# Screening crystals of space group I2_12_12_1 for a target shear modulus

We search 9 crystals of space group I2_12_12_1 for a shear modulus of 21.5 GPa. The tolerance is 0.9 GPa. Candidates are calculated one after the other with MACE-MPA-0 in MACE 0.3.16. Earlier calculations give the volume per atom of each candidate:

| candidate | volume per atom (Å³) |
|---|---|
| LaTiSe2N | 20.14 |
| ZnSiSbAs | 25.19 |
| GaAuAsCl | 28.55 |
| MgGeAsP | 23.80 |
| ZrHfSiN4 | 12.65 |
| AlBSbP | 19.44 |
| MgZnGeO4 | 12.63 |
| ZnCdSeO | 19.46 |
| MgZnSiO4 | 11.80 |

This trend holds for crystals of space group I2_12_12_1 in earlier results: a larger volume per atom mostly means a lower shear modulus. It guides the next choice. The first candidate is MgZnGeO4. Its shear modulus comes out at 37.4 GPa. Since the value is too high, we try AlBSbP. Its volume per atom of 19.44 Å³ is larger. The result is 30.1 GPa. A straight line gives about 27.46 Å³ for the volume per atom. Among the remaining crystals, GaAuAsCl (28.55 Å³) is nearest. The result is 9.9 GPa. A straight line through the last two results puts the target at a volume per atom of about 23.32 Å³. Of the remaining candidates, MgGeAsP comes nearest, at 23.80 Å³. It gives 21.8 GPa. This crystal matches the target of 21.5 GPa. No further candidates are needed.